# Which of the single layers that contain nitrogen has the ionisation energy we want?

Which of 8 single layers that contain nitrogen has an ionisation energy of 6.116 eV, within 0.020 eV? I calculate the ionisation energy with HSE06 in VASP, one candidate at a time. I took crystal structures that had already been relaxed with PBEsol. The table below lists the band gap of each candidate, taken from earlier calculations.

```
candidate  band gap (eV)
BN                 5.618
GaN                3.578
Al3BN4             4.089
ZrSnN2Cl2          2.521
AlN                4.041
Pb2BrN             1.541
AlB2N3             4.836
Al2PN              1.844
```

Earlier results for single layers that contain nitrogen show that those with a larger band gap mostly have a higher ionisation energy. I use this to choose the next candidate.

I begin the search with ZrSnN2Cl2 and obtain 7.807 eV. The result is above the target. I therefore choose Pb2BrN, with a smaller band gap of 1.541 eV, and get 6.125 eV. This is the crystal I was looking for, so the search ends after two runs.